The aim was to find the biaxial strain in the (001) plane at which the band gap of ZnO (zinc blende) reached 1.701 eV, within 0.008 eV. Calculations with G0W0@PBE in VASP 6.6.1 were used to answer this. Before these calculations, the structures had been relaxed with PBEsol. The set of settings at which runs could be made was restricted to 0, +0.75, +1.5 and +2.25 %.

At 0 %, the first run gave 1.813 eV. A value that was too high came from the first run, which had used the setting at the end of the range. The search therefore continued with +0.75 % on the only side left, and this run gave 1.771 eV. The last two runs, joined by a straight line, pointed to about +2.00 %. At +2.25 %, the closest available setting, the result was 1.685 eV. The runs at +0.75 % and +2.25 % enclosed the target. A run at +1.5 %, between them, gave 1.725 eV. Between the neighbouring settings +1.5 % and +2.25 % the result crossed the target of 1.701 eV, but neither setting gave a value within the tolerance, so no setting was found. The closest was +2.25 % at 1.685 eV. On a straight line between the two results, the target was reached at about +1.95 %.